For a set of 10 single layers that contain oxygen, a candidate with an effective electron mass of 0.45 mₑ, within 0.04 mₑ, was sought. The calculations were performed with VASP 6.6.1 and PBE+D3(BJ), one candidate at a time. Values of the minimum direct gap are available from earlier calculations for all candidates and are collected in the following table.

```
candidate   minimum direct gap (eV)
CdH2O2                          2.3
TeO2                            2.6
GaInO2                          1.5
Ta2BiPS4O4                      2.5
LiIO4                           2.9
MgCdH4O4                        2.6
ZrHfO4                          4.6
W4S3O5                          1.8
Si3As2O9                        5.3
Ti2CO2                          1.1
```

Earlier results for single layers that contain oxygen show that those with a larger minimum direct gap mostly have a larger effective electron mass. This trend was used to guide the choice of candidates.

A value of 0.52 mₑ was obtained for the first candidate, TeO2. The value being above the target, the next candidate was Ta2BiPS4O4, which has a smaller minimum direct gap (2.5 eV). It gave 0.64 mₑ. Contrary to expectation, the value obtained for Ta2BiPS4O4 lies further from the target, showing that the minimum direct gap alone does not govern the outcome. The search was continued. Since the value exceeded the target, W4S3O5, with a smaller minimum direct gap of 1.8 eV, was calculated next, yielding 0.39 mₑ. According to a linear estimate, the target corresponded to a minimum direct gap of about 2.0 eV. The next candidate was CdH2O2 (2.3 eV), which gave 0.43 mₑ. With this value, the crystal sought was found, and no further candidates were examined.